**Locating the biaxial strain in the (110) plane at which MgIn (P4/mmm) attains a required Fermi velocity**

To identify the biaxial strain in the (110) plane giving a Fermi velocity of 12.307 ×10⁵ m/s (tolerance 0.020 ×10⁵ m/s) for MgIn (P4/mmm), we performed PW91 calculations in FLEUR at several settings. Prior to these calculations, the geometries were optimised with PBE. Runs are available at -2, -1, 0, +1 and +2 % and at no other settings.

The initial setting of 0 % results in 12.588 ×10⁵ m/s. The value is too high. A further run at -1 % was needed to determine the direction of the trend, and gives 12.607 ×10⁵ m/s. The last step went in the wrong direction, so the next run was made on the other side, at +1 %. It gives 12.480 ×10⁵ m/s. As the value moved towards the target without reaching it, we went on to +2 %, where the result is 12.307 ×10⁵ m/s. This meets the target within the tolerance, and the search is therefore complete.